Which of 14 crystals of space group P-6m2 has a longitudinal speed of sound of 4.798 km/s, within 0.100 km/s? The longitudinal speed of sound is calculated with PBEsol in VASP, one candidate at a time.

Earlier calculations give the mean nearest-neighbour distance of each candidate, listed in the table below.

```
candidate   mean nearest-neighbour distance (Å)
Li2Be2SbAs                                2.487
Na2Be2SbAs                                2.591
Ta2MoN3                                   2.197
Fe2SbTe                                   2.532
Ni7Si4                                    2.289
Nb2Mo3N5                                  2.178
CsZnAs                                    2.888
Ni2AsP                                    2.352
Ta2VN3                                    2.151
CrMoCN                                    2.058
Al2CuIr                                   2.572
ZrHfC2                                    2.311
HfW5N6                                    2.155
Ta2NbCN2                                  2.217
```

Earlier results for crystals of space group P-6m2 show that those with a larger mean nearest-neighbour distance mostly have a lower longitudinal speed of sound, and this guides the choice.

We start with CsZnAs. Its longitudinal speed of sound comes out as 3.497 km/s. Since the result is too low, we pick a crystal with a smaller mean nearest-neighbour distance, namely Na2Be2SbAs (2.591 Å), and get 4.769 km/s. This crystal matches the target of 4.798 km/s within the tolerance, so it is the one we were looking for.